### Locating the pressure at which SrMgH4 (Cmc2_1) attains a target minimum direct gap

At which pressure does SrMgH4 (Cmc2_1) attain a minimum direct gap of 2.840 eV (tolerance 0.020 eV)? This is addressed with PBEsol calculations performed in Quantum ESPRESSO. Crystal structures were relaxed beforehand with PBE. Calculations are available only at the following settings: 0, 2, 4 and 6 GPa.

At 0 GPa, the initial calculation yields 3.072 eV.

An extreme setting was tried first. Its result was too high, which leaves only the settings on one side of it. Of these, 4 GPa is run next and gives 2.827 eV.

This agrees with the target within the tolerance. The search ends after two runs.